Selection of a crystal by band gap from crystals with the antifluorite structure

Among 10 crystals with the antifluorite structure, a crystal with a band gap of 4.24 eV, within 0.10 eV, was sought by calculating the band gap of one candidate after another with PBE0 in the unnamed plane-wave code. The table below gives the known mean atomic mass of every candidate.

| candidate | mean atomic mass (u) |
|---|---|
| Li2O | 9.96 |
| Li2Se | 30.95 |
| K2S | 36.75 |
| Sr2C | 62.42 |
| K2Se | 52.39 |
| K2Te | 68.60 |
| Be2C | 10.01 |
| Li2S | 15.31 |
| Na2Te | 57.86 |
| Li2Te | 47.16 |

In earlier results for crystals with the antifluorite structure, the band gap mostly falls as the mean atomic mass rises, and this relation guided which candidate came next. For Li2O, the first crystal calculated, the band gap is 7.39 eV. The result lies above the target, and the search moves to a higher mean atomic mass. For Na2Te (57.86 u) the calculation yields 3.48 eV. A linear estimate from the two latest results places the target near a mean atomic mass of 48.55 u. The nearest remaining crystal is Li2Te (47.16 u), which yields 3.84 eV. Drawing a straight line through the last two points suggests a mean atomic mass of roughly 35.27 u, and K2S, at 36.75 u, is the closest candidate left. Its value is 4.02 eV. According to a linear estimate, the target corresponds to a mean atomic mass of about 24.03 u. The candidate closest to this among those left is Li2Se (30.95 u), with a result of 4.48 eV. The search ended without a match. Taken together, the results and the rule that guided the search place the sought crystal at a mean atomic mass between 30.95 u and 36.75 u, yet none of the remaining candidates falls within that interval. The closest value obtained was that of K2S, at 4.02 eV.